At what biaxial strain in the (001) plane is the volume per atom of ZrTi3O8 (Immm) equal to 11.071 Å³, within 0.030 Å³? r2SCAN calculations in VASP give the answer. The search is limited to -1, 0, +1 and +2 %, as runs at other settings are not possible.

Starting at -1 % gives 10.867 Å³. So far the result is too low. Because stretching a crystal usually gives it more volume, the search moves to 0 %, which gives 11.050 Å³. Close enough to the target. Search finished after two runs.